Screening crystals of space group Cmcm that contain oxygen for a target band gap

We search 9 crystals of space group Cmcm that contain oxygen for one with a band gap of 1.786 eV. A deviation of up to 0.100 eV is accepted. Each candidate is calculated in turn with PBE in SIESTA. The structures used here were not relaxed with the same method. Their relaxation had been done with PBEsol. Before the search, the mean atomic mass is known for all candidates. Here are the values.

| candidate | mean atomic mass (u) |
|---|---|
| MgSn2O5 | 42.7 |
| Cs2PbO3 | 86.8 |
| Al4O5 | 20.9 |
| Hf3N2O3 | 76.4 |
| Ti3O5 | 27.9 |
| TiFeO3 | 30.3 |
| Mn2O3 | 31.6 |
| VCrO4 | 27.8 |
| LiTaO3 | 47.2 |

Among crystals of space group Cmcm that contain oxygen, a higher mean atomic mass mostly goes with a larger band gap. Earlier results show this. We use it to choose the next candidate. Mn2O3 is the first candidate. It gives a band gap of 0.000 eV. This is below the target. A higher mean atomic mass should help. LiTaO3 has a mean atomic mass of 47.2 u, and its result is 3.641 eV. By a straight line through the last two results, the target lies near a mean atomic mass of 39.3 u. We take MgSn2O5, whose mean atomic mass of 42.7 u is closest among those left. It gives 1.946 eV. The guiding rule and the results so far point to a mean atomic mass between 31.6 u and 42.7 u. Among the untried candidates, none falls in this interval. The search therefore ends here. Of all the results, MgSn2O5's value of 1.946 eV came closest.